Target band gap: a search over crystals of four elements

Which of 10 crystals of four elements has a band gap of 4.4 eV, within 0.2 eV? The band gap is calculated one candidate at a time with r2SCAN in the unnamed plane-wave code.

For each candidate, the formation energy from earlier calculations is shown in the table.

```
candidate   structure  formation energy (eV/atom)
LaPd3I2N2          Cc                     -0.2989
ZrMoH2O6          R-3                     -1.9119
ZrTiGe2O6        Pmm2                     -2.3453
NbAlWC          P-6m2                     -0.3271
Lu2CdSiO6         R-3                     -2.9560
Sr2ScNbO6      P4/mmm                     -3.3559
ZrHf2SnH8        R-3m                     -0.2644
ZrTiSi2Ge2       F222                     -0.4480
LaZnSbSe       P4/nmm                     -1.1108
BaCaHf2O6        I4mm                     -3.5778
```

The choice is guided by earlier results for crystals of four elements. In these, the band gap is mostly smaller where the formation energy is higher.

1. We start with ZrHf2SnH8, which gives 0.0 eV.
2. The result falls short of the target. We move to BaCaHf2O6, with a lower formation energy of -3.5778 eV/atom, and get 4.3 eV.

That is within the tolerance, so this crystal is the one sought. The search took two runs.